In this exercise, we search 12 point defects in crystals that contain arsenic for one with a change in volume per atom of 2.371 %, to within 0.100 %. Each candidate is calculated separately with PET-OMat-S in UPET. For each candidate, the distance to the site's neighbours is known from earlier calculations, as shown in the table.

```
candidate   crystal structure                                          defect  mean distance to neighbours (Å)
B3As2P                   Imm2                      Se-doped, cell of 30 atoms                            2.122
GaAs              zinc blende                      Te-doped, cell of 32 atoms                            2.731
AlInAsP                   R3m                      Si-doped, cell of 28 atoms                            2.359
AlGa3As2P2                 Cm                      Pb-doped, cell of 32 atoms                            2.695
Al5InAs3P3                 Cm                                        16.7% Si                            2.455
NaSrAs                  P-62m                      Te-doped, cell of 27 atoms                            3.223
Mg3SbAs                    Pm                      Si-doped, cell of 30 atoms                            2.646
LuAsO4               I4_1/amd                      Ge-doped, cell of 48 atoms                            1.773
SrMg2As2                P-3m1  25% In, −3% biaxial strain in the (0001) plane                            2.753
CaCuAs               P6_3/mmc                      Ge-doped, cell of 24 atoms                            2.399
NiSiAs           half-Heusler                      Ga-doped, cell of 24 atoms                            2.525
In3AsPN                  P3m1                      Ge-doped, cell of 54 atoms                            2.611
```

For point defects in crystals that contain arsenic, a larger distance to the site's neighbours mostly goes with a larger change in volume per atom, according to earlier results. This helps us decide which candidate to try.

First we calculate Si-doped Mg3SbAs and obtain -0.312 %. Since we are below the target, we move to a larger distance to the site's neighbours and try Te-doped NaSrAs, with a distance to the site's neighbours of 3.223 Å. This gives 2.369 %. The result is within the tolerance, and this crystal is the one the search was after.